This entry records a search for the share of Si replaced by Ge at which Si2N2O (Cmc2_1) has a formation energy of -1.37 eV/atom, to within 0.06 eV/atom. All runs use PBE in Quantum ESPRESSO. Only the settings 0, 25, 50, 75 and 100 % were available for the calculations.

The initial run at 100 % returned -0.52 eV/atom. Because the first run was made at the extreme setting and its result was too high, the search can proceed in one direction only. The run at 75 % followed and gave -0.80 eV/atom.

A linear estimate from the last two results places the target near 24 %. The run at 25 %, the closest setting available, gave -1.35 eV/atom. The result agrees with the target of -1.37 eV/atom within the tolerance, so no further runs are needed. The search took three runs.